Screening crystals of space group Pmmm for a wanted Grüneisen parameter

This search goes through 10 crystals of space group Pmmm to find one with a Grüneisen parameter of 1.701, within 0.020. The Grüneisen parameter is calculated for one candidate at a time, using PBEsol in Quantum ESPRESSO. We start from the bulk modulus of the candidates, which earlier calculations have already provided.

```
candidate  bulk modulus (GPa)
YZrB4                     208
HfAlB4                    232
MgScB4                    176
YScB4                     184
HfTaB4                    291
ScHfB4                    232
HfTiB4                    262
TiTaAl2                   144
MgTiB4                    203
HfNbB4                    282
```

For crystals of space group Pmmm, earlier results suggest that the bulk modulus and the Grüneisen parameter tend to rise together: a higher bulk modulus mostly means a larger Grüneisen parameter. That guides which candidate to try.

Our first calculation is for HfTiB4. The result is 1.335. Since that falls short, we go for a higher bulk modulus. HfTaB4, with a bulk modulus of 291 GPa, gives 1.691. This crystal meets the target of 1.701 within the tolerance, and the search ends.